### Search among aluminium vacancies for a given defect formation energy

Of 14 aluminium vacancies, one with a defect formation energy of 9.205 eV, within 0.300 eV, is sought. Each candidate is calculated in turn with r2SCAN in VASP. Values of outward shift of the neighbours from earlier calculations are as follows.

| candidate | crystal structure | defect | mean outward shift of neighbours (Å) |
|---|---|---|---|
| Zr2AlC | P6_3/mmc | Al vacancy, cell of 31 atoms | −0.003 |
| AlIn2As2N | Imm2 | Al vacancy, cell of 29 atoms | 0.765 |
| Al2GaInO6 | R3 | Al vacancy (site 1 of 2), cell of 39 atoms | 0.260 |
| Al2AsP | R3m | Al vacancy (next to 1 As and 3 P), cell of 27 atoms | 0.060 |
| Al3NiRh2 | P-3m1 | Al vacancy (8-fold site), cell of 35 atoms | −0.002 |
| AlCu3 | Pmmn | Al vacancy, cell of 31 atoms | −0.026 |
| TiAl2 | I4_1/amd | Al vacancy (next to 6 Al and 6 Ti), cell of 23 atoms | −0.020 |
| Al8Te4SeS3 | – | Al vacancy (site 3 of 4), sheet, cell of 31 atoms | −0.235 |
| Al4Ni3Pt | P4/mmm | Al vacancy (13-fold site), cell of 31 atoms | −0.018 |
| AlBAs2 | I2_12_12_1 | Al vacancy (site 2 of 2), cell of 31 atoms | −0.118 |
| TiNbAlC | P-3m1 | Al vacancy, cell of 31 atoms | −0.003 |
| Al2Pd3 | I4/mmm | Al vacancy, cell of 24 atoms | −0.032 |
| Al5InN6 | Cm | Al vacancy (site 1 of 5), cell of 35 atoms | 0.281 |
| ScAl2P3 | P-6m2 | Al vacancy, cell of 23 atoms | −0.010 |

For aluminium vacancies, earlier results indicate that outward shift of the neighbours and defect formation energy mostly rise together: a larger outward shift of the neighbours usually means a higher defect formation energy. The next candidate is picked on this basis.

Run 1, the Al vacancy in Al2Pd3: 2.324 eV. Too low, so a crystal with a larger outward shift of the neighbours is next: the Al vacancy in Al5InN6, with outward shift of the neighbours 0.281 Å. It gives 9.226 eV. This meets the target of 9.205 eV, so the search ends with this crystal.